### Finding a crystal with a set minimum optical phonon frequency among crystals of three elements

We are looking among 11 crystals of three elements for one with a minimum optical phonon frequency of 111.7 cm⁻¹, to within 5.0 cm⁻¹. Each candidate is calculated separately with PET-OMat-S in UPET 0.3.1. Earlier calculations give the bulk modulus for each candidate, as listed below.

| candidate | bulk modulus (GPa) |
|---|---|
| Nb2SiC (R-3m) | 179 |
| Ge2Pb3C (I-4m2) | 47 |
| NiCuSi2 (Pmn2_1) | 133 |
| InCuSn2 (P-6m2) | 55 |
| GaIn3P4 (Amm2) | 62 |
| Al2Co5Cu (P3m1) | 154 |
| CoPdSi (P-62m) | 189 |
| CaYAl8 (Cmmm) | 62 |
| TaMnB2 (Amm2) | 248 |
| NiCu6Pt (P4/mmm) | 164 |
| MgZr11Si8 (P4/m) | 122 |

A useful guide for crystals of three elements: in earlier results, a higher bulk modulus mostly came with a higher minimum optical phonon frequency. We choose candidates with this in mind.

We start with TaMnB2, which gives 202.1 cm⁻¹.

Above target, so we go to NiCuSi2, whose bulk modulus is lower at 133 GPa. Result: 111.9 cm⁻¹.

That is within the tolerance, so this is the crystal we were looking for.